ZrO2 (P2_1/c): vary strain along [100] under uniaxial stress until the energy of the first bright exciton is 4.79 eV (tolerance 0.01 eV). Calculated with HSE06+BSE using VASP. Before the runs, all structures had been relaxed with r2SCAN. Runs are available only at -2.4, -1.2, 0, +1.2 and +2.4 %.

First run at +2.4 % gives 4.76 eV. Result of the first run is below the target. That run already sat at the limit of the range, so the search can only move one way. +1.2 % gives 4.79 eV. That meets the tolerance. No further runs needed.